**Tuning the minimum direct gap of In2AsP (R3m) by biaxial strain in the (0001) plane**

The target is a minimum direct gap of 0.19 eV for In2AsP (R3m), with an accepted deviation of 0.01 eV. The required biaxial strain in the (0001) plane is found from a series of r2SCAN+rVV10 calculations in VASP. Relaxed structures from PBE served as input for the calculations reported here. Calculations can be performed only at -2.4, -1.2, 0 and +1.2 %.

A first calculation at 0 % yields 0.25 eV. The value obtained so far lies above the target. To determine the direction in which to proceed, a run at -1.2 % is added, and 0.29 eV is obtained. From a linear estimate based on the last two results, the target is expected near +1.8 %. The closest setting that can be used is +1.2 %, where 0.19 eV is obtained. The target is thereby met within the tolerance, so no further runs are made.